Problem: find the pressure for which the band gap of Cd3Te2Se (I-4m2) is 0.540 eV, within 0.010 eV. Method: calculations with PBEsol, carried out in GPAW. The available settings are 0, 1.5, 3 and 4.5 GPa, and no other values can be run.

The first run, at 3 GPa, gives 0.609 eV. The first result exceeds the target. A second point is needed to see the direction, so we calculate at 0 GPa and get 0.475 eV.

From a straight line through the two latest points, the target should be near 1.5 GPa. At 1.5 GPa, the nearest possible setting, we get 0.546 eV. That result is close enough to 0.540 eV, and the search stops after three runs.

Every calculation mentioned above appears in the table below, listed in the order it was run.

```
pressure (GPa)  band gap (eV)
3                       0.609
0                       0.475
1.5                     0.546
```